# A target substitution energy sought within oxygen-doped crystals that contain nitrogen

From a set of 16 oxygen-doped crystals that contain nitrogen, a crystal with a substitution energy of 0.843 eV (tolerance 0.200 eV) is sought. The calculations are carried out with LDA in VASP, for one candidate at a time. The distance to the site's neighbours of each candidate is known from earlier calculations and is listed below.

```
candidate  crystal structure                                                                defect  mean distance to neighbours (Å)
Ge2SiN4                   Pm                                             O-doped, cell of 28 atoms                             1.88
WMo3N4                 P-6m2                                             O-doped, cell of 32 atoms                             2.20
Si5GeN8                   Pm                                             O-doped, cell of 42 atoms                             1.79
Si9Ge3N16                 P1                                             O-doped, cell of 28 atoms                             1.81
MgSiN2                Pna2_1                                             O-doped, cell of 32 atoms                             1.80
ScAlInN3                P3m1                                             O-doped, cell of 24 atoms                             2.20
HfTaN2                 P-6m2                                             O-doped, cell of 36 atoms                             2.24
Ti2Nb2CN3             I4/mmm                                             O-doped, cell of 32 atoms                             2.25
ZrTiN2                  R-3m                                             O-doped, cell of 32 atoms                             2.25
InN                 wurtzite                                             O-doped, cell of 36 atoms                             2.21
Ti2CN                   R-3m                                             O-doped, cell of 28 atoms                             2.17
AlInSbN                  R3m                                             O-doped, cell of 28 atoms                             1.78
HfWN                    P31m                                             O-doped, cell of 27 atoms                             2.15
YSc2AlN4                Pmmm                                             O-doped, cell of 32 atoms                             2.26
GaInN2                  P3m1  O-doped, +0.75% biaxial strain in the (0001) plane, cell of 36 atoms                             2.11
BN                  wurtzite                                             O-doped, cell of 36 atoms                             1.65
```

Previous results for oxygen-doped crystals that contain nitrogen suggest that the substitution energy is mostly lower when the distance to the site's neighbours is larger, and the candidates are chosen accordingly.

The first candidate is O-doped MgSiN2, whose substitution energy comes out as 0.374 eV. With the value too low, O-doped Si5GeN8 is chosen next for its smaller distance to the site's neighbours of 1.79 Å. The calculation returns 0.822 eV. The deviation from the target is within the tolerance, which identifies this crystal as the one sought.